Among 11 crystals of space group Pm, we want one whose longitudinal speed of sound is 10.03 km/s, within 0.30 km/s. The longitudinal speed of sound comes from PET-OMAD-S+D3(BJ) calculations in UPET 0.3.1, one crystal at a time.

Earlier calculations provide one more number per candidate, the volume per atom. See the table.

```
candidate	volume per atom (Å³)
In6SbAs4P	27.8
MgZn2CdSe4	23.9
Ge5SnN8	12.7
Si7SnC8	10.8
Al2In4B2Sb3As5	24.0
TiSiGeN4	11.8
Cs4Pb4BrCl11	30.9
HfSi7C8	10.8
Zr3HfPb4S12	21.4
ZrSi7C8	10.8
Mg3Cd5S8	23.2
```

Among crystals of space group Pm, the longitudinal speed of sound is mostly lower where the volume per atom is larger. This is known from earlier results. We choose candidates with it in mind. First we calculate In6SbAs4P. Its longitudinal speed of sound is 3.96 km/s. The result is too low. Next comes a crystal with a smaller volume per atom. We take Si7SnC8 (10.8 Å³) and get 10.22 km/s. This is the crystal we were looking for.